### Which of the point defects in crystals that contain silicon has the defect formation energy I want?

The question now is which of 13 point defects in crystals that contain silicon has a defect formation energy of 3.738 eV, to within 0.200 eV. I calculate the defect formation energy with PBE in GPAW 26.7.0, one candidate at a time. The table below lists the maximum shift of a host atom of every candidate, taken from earlier calculations.

| candidate | crystal structure | defect | max. shift of a host atom (Å) |
|---|---|---|---|
| Si8Ge3Sn | P3m1 | Li interstitial, cell of 37 atoms | 0.1 |
| SnGeSiC | P3m1 | Sn-on-Ge antisite, cell of 36 atoms | 0.1 |
| Si4Ge3C | P-43m | C vacancy, cell of 31 atoms | 1.8 |
| SiGe | Pmm2 | Ge vacancy (next to 1 Ge and 3 Si), cell of 31 atoms | 0.5 |
| Ge2SiN4 | Cc | N interstitial, cell of 29 atoms | 0.9 |
| NbSi2C3 | P3m1 | Si-on-Nb antisite, cell of 24 atoms | 0.2 |
| SiGe5 | Imm2 | Ge vacancy (next to 2 Ge and 2 Si), cell of 29 atoms | 0.4 |
| Co4Si3Ge | R3 | Si-on-Ge antisite, cell of 32 atoms | 0.0 |
| Si4Ge | C2/m | Si vacancy (site 2 of 4), cell of 29 atoms | 0.3 |
| SiGe5AsP5 | – | As-on-P antisite (site 3 of 5), sheet, cell of 36 atoms | 0.0 |
| SiGe2 | I-4m2 | Ge vacancy (next to 4 Si), cell of 29 atoms | 0.3 |
| Si3GeC2 | Pmm2 | Si-on-Ge antisite, cell of 24 atoms | 0.1 |
| Si3Ge5 | P3m1 | Si vacancy (site 2 of 3), cell of 31 atoms | 0.5 |

I rely on a pattern seen earlier for point defects in crystals that contain silicon: those with a larger maximum shift of a host atom mostly show a higher defect formation energy. Starting with the Li interstitial in Si8Ge3Sn, I get 0.335 eV. That is too low, so I turn to a crystal with a larger maximum shift of a host atom: the Ge vacancy in SiGe, at 0.5 Å. It gives 3.310 eV. The value falls short, so I look for a larger maximum shift of a host atom and pick the N interstitial in Ge2SiN4, at 0.9 Å. Its result is 3.685 eV. This is near enough to 3.738 eV, and I take this crystal as the one sought.